## A search over crystals that contain calcium for a set Young's modulus

This example searches among 16 crystals that contain calcium. The goal is a Young's modulus of 78 GPa, within 5 GPa. Each run calculates one candidate with PET-OMat-S in UPET. The table lists the volume per atom for each candidate. These values come from earlier calculations.

| candidate | structure | volume per atom (Å³) |
|---|---|---|
| CaIr2 | cubic Laves | 18.123 |
| Ca2NiH4 | Cmmm | 12.554 |
| Ca2ZnP2 | I4/mmm | 26.082 |
| CaMgAsCl | Pmm2 | 24.896 |
| CaRuO3 | cubic perovskite | 12.004 |
| CaMgB8 | Pmn2_1 | 9.442 |
| SrCa2AsBr3 | P4/mmm | 32.177 |
| CaCdCu4Sn2S8 | P-42m | 22.194 |
| CaGe2 | P6_3mc | 24.119 |
| CaTiGa4 | P6/mmm | 18.898 |
| CaMgScGe2 | Cmmm | 21.651 |
| CaWO4 | I4_1/a | 13.570 |
| CaBe3O4 | I-42m | 8.978 |
| CaLi4MgSi2 | R3m | 18.937 |
| Ca2NiMoO6 | Fm-3m | 11.976 |
| SrCaH4 | Pmn2_1 | 13.415 |

What do earlier results tell us? For crystals that contain calcium, the Young's modulus is mostly lower when the volume per atom is larger. We pick candidates with this in mind.

Start with Ca2ZnP2. Its Young's modulus is 42 GPa. The result lies below the target. So we turn to CaCdCu4Sn2S8, which has a smaller volume per atom of 22.194 Å³. Its value is 44 GPa. The value is below the target. The next candidate should have a smaller volume per atom. We take CaTiGa4, whose volume per atom is 18.898 Å³. The result is 80 GPa. This is the crystal sought. We found it after three runs.